**Which of the crystals of space group R3m that contain phosphorus has the wanted minimum direct gap**

This search looks among 12 crystals of space group R3m that contain phosphorus for one with a minimum direct gap of 1.962 eV, within 0.070 eV. Candidates are calculated one by one with HSE06 in VASP. All structures come from an earlier relaxation with PBEsol. For each candidate, the known mean atomic mass is shown in the table.

```
candidate   mean atomic mass (u)
ScInPN                     51.19
Al4InP5                    37.76
Al8Sb3AsP4                 48.75
TiCdP2                     55.56
AlIn3P4                    61.92
In4AsP3                    78.39
Ga3InP4                    55.99
Al4AsP3                    34.47
AlB4P4N                    20.81
Al3In2P5                   46.55
TiCdAsP                    66.54
GaInAsP                    72.61
```

Earlier results for crystals of space group R3m that contain phosphorus show a trend. Those with a higher mean atomic mass mostly have a smaller minimum direct gap. We use this to guide the choice.

1. For Al3In2P5, the first candidate, the calculated minimum direct gap is 2.469 eV.
2. The result is above the target. The next choice is Ga3InP4, with a higher mean atomic mass of 55.99 u. It gives 1.972 eV.

This is the crystal we were looking for. No more candidates are needed.